The target is a density of states near the Fermi level of 0.495 states/eV per atom, with a tolerance of 0.010 states/eV per atom, and the candidates are 8 crystals that contain lanthanum. Their density of states near the Fermi level is calculated one by one with AM05 in SIESTA. All structures entering these calculations had previously been relaxed with PBEsol.

The following table gives the mean atomic mass of each candidate, which is known beforehand.

| candidate | structure | mean atomic mass (u) |
|---|---|---|
| La2FeO4 | I4/mmm | 56.81 |
| La2CuO4 | I4/mmm | 57.91 |
| La3Ag | P6_3/mmc | 131.15 |
| LaIn3 | Cu3Au type | 120.84 |
| LaFeGe3 | I4mm | 82.53 |
| LaB6 | Pm-3m | 29.11 |
| CaLaCd4 | F-43m | 104.77 |
| La2CrO4 | I4/mmm | 56.26 |

Earlier results for crystals that contain lanthanum indicate that a higher mean atomic mass mostly goes together with a higher density of states near the Fermi level. The choice of candidates was based on this.

1. For LaB6, the first candidate, the density of states near the Fermi level is 0.126 states/eV per atom.
2. This is too low, so a crystal with a higher mean atomic mass is tried next: La2CuO4, whose mean atomic mass is 57.91 u. It gives 0.178 states/eV per atom.
3. The value falls short of the target, and the search therefore moves to a higher mean atomic mass. For LaFeGe3, with a mean atomic mass of 82.53 u, the result is 0.489 states/eV per atom.

The result agrees with the target of 0.495 states/eV per atom within the tolerance, and the search among the crystals ends here.